Problem: determine the pressure that gives TiSnO3 (Amm2) a volume per atom of 12.1 Å³ ± 0.1 Å³. Method: r2SCAN, as run in VASP 6.6.1. Runs can be carried out at 0, 2.5, 5 and 10 GPa, and at no other setting.

The first run, at 0 GPa, gives 12.7 Å³. The current value is too high, and pressure lowers the volume per atom. Accordingly, 5 GPa is chosen next. It gives 12.1 Å³. This is within the tolerance, so the search ends.